This page tracks a search through 12 crystals that contain tin for a mean nearest-neighbour distance of 2.5276 Å within 0.0400 Å, with each candidate calculated separately in UPET 0.3.1 at the PET-OMat-S level.

For guidance, the table below gives the known mean atomic mass of each candidate.

```
candidate              mean atomic mass (u)
Si6GeSn (P-42m)                        45.0
Y2MgAg2Sn (P3m1)                       89.4
Cd2Sn2PbS5 (I4/mmm)                    83.0
Hf4TiSi2SnO16 (P-4m2)                  49.7
PbSnS2 (Pmmm)                          97.5
BaCoSnTe4 (I-4)                       117.9
Mo3GeSnC3 (P3m1)                       64.4
TiMn5Sn2 (Amm2)                        70.0
Zr2GeSnO8 (P-4m2)                      41.8
SnPb (zinc blende)                    163.0
ZnSnSeS (P3m1)                         73.8
Si3Sn (Fmm2)                           50.7
```

The choice is guided by a pattern seen in earlier results for crystals that contain tin: a higher mean atomic mass mostly comes with a larger mean nearest-neighbour distance. A first calculation for Si3Sn gives a mean nearest-neighbour distance of 2.4311 Å. Because the result is too low, we choose Mo3GeSnC3 next, whose mean atomic mass of 64.4 u is higher. Its value is 2.0928 Å. For Mo3GeSnC3 the result went away from the target despite its mean atomic mass, a reminder that the rule of thumb is only rough. The search continues. Because the result is too low, we choose PbSnS2 next, whose mean atomic mass of 97.5 u is higher. Its value is 2.9387 Å. A straight line through the last two results puts the target at a mean atomic mass of about 81.4 u. Of the remaining candidates, Cd2Sn2PbS5 comes nearest with 83.0 u, and it gives 2.7337 Å. Drawing a straight line through the two latest results suggests a mean atomic mass of roughly 68.4 u. The closest remaining crystal is TiMn5Sn2, at 70.0 u, which yields 2.5313 Å. Since the result agrees with the target value, 2.5276 Å, within the tolerance, this is the crystal we wanted.